This search looks among 9 crystals of space group P3m1 for a minimum optical phonon frequency of 46 cm⁻¹, within 3 cm⁻¹, calculating one candidate at a time with MACE-MPA-0 in MACE. Values of the bulk modulus from earlier calculations are collected below for all candidates.

```json
[
  {"candidate": "Zn3HgSe2S2", "bulk modulus (GPa)": 57.40},
  {"candidate": "InBPN", "bulk modulus (GPa)": 76.27},
  {"candidate": "CrMoN2", "bulk modulus (GPa)": 365.46},
  {"candidate": "FeCoPt", "bulk modulus (GPa)": 189.58},
  {"candidate": "CaZn2Cd3O6", "bulk modulus (GPa)": 91.99},
  {"candidate": "GaCuS2", "bulk modulus (GPa)": 67.10},
  {"candidate": "Ti2SnCN2", "bulk modulus (GPa)": 198.53},
  {"candidate": "CuPdSn2", "bulk modulus (GPa)": 81.28},
  {"candidate": "NbGaGeC", "bulk modulus (GPa)": 68.51}
]
```

Among crystals of space group P3m1, a higher bulk modulus has mostly gone with a higher minimum optical phonon frequency in earlier results. The search uses this as a guide. The first candidate is Ti2SnCN2, with a minimum optical phonon frequency of 83 cm⁻¹. CaZn2Cd3O6 follows, as its bulk modulus of 91.99 GPa is lower and the last result was too high. The result is 16 cm⁻¹. Since the result is too low, FeCoPt is chosen for its higher bulk modulus (189.58 GPa). It gives 83 cm⁻¹. After three runs, no crystal matching the target of 46 cm⁻¹ was found. The results and the search rule place the required bulk modulus between 91.99 GPa and 189.58 GPa. No remaining candidate lies in this interval. Closest so far: CaZn2Cd3O6, with 16 cm⁻¹.